We look for a crystal among 10 crystals of space group Pa-3 whose density is 10.3 g/cm³, within 0.2 g/cm³. The density is calculated with PBEsol, using VASP 6.6.1, for one candidate after the other.

We already have the mean atomic mass for all candidates, as listed below.

```
candidate  mean atomic mass (u)
RuO2                       44.4
PtTe2                     150.1
PdS2                       56.8
GeP2                       44.9
PbO2                       79.7
ZnSb2                     103.0
SnP2                       60.2
RuTe2                     118.8
RuS2                       55.1
RuSe2                      86.3
```

Earlier results for crystals of space group Pa-3 show that those with a higher mean atomic mass mostly have a higher density. We use this to guide the choice of the next candidate.

The search starts with RuSe2, which gives 8.3 g/cm³.

Since the result is below the target, we look for a higher mean atomic mass. RuTe2, at 118.8 u, gives 9.1 g/cm³.

That is too low. Moving to a higher mean atomic mass, we take PtTe2, whose mean atomic mass is 150.1 u. Its result is 10.5 g/cm³.

This result meets the tolerance, so this crystal is the one we wanted.